The question is which strain along [110] under uniaxial stress brings the volume per atom of Mn2As (P4/nmm) to 12.90 Å³ within 0.02 Å³. It is answered by runs with PBEsol in VASP 6.6.1. Runs are possible only at -2.4, -1.2, 0, +1.2 and +2.4 %.

The search starts at 0 %. The result is 13.09 Å³. So far the value is too high. It is known that stretching a crystal usually gives it more volume. This points to −2.4 % as the next setting. The result is 12.90 Å³. This is within the tolerance. The search ends.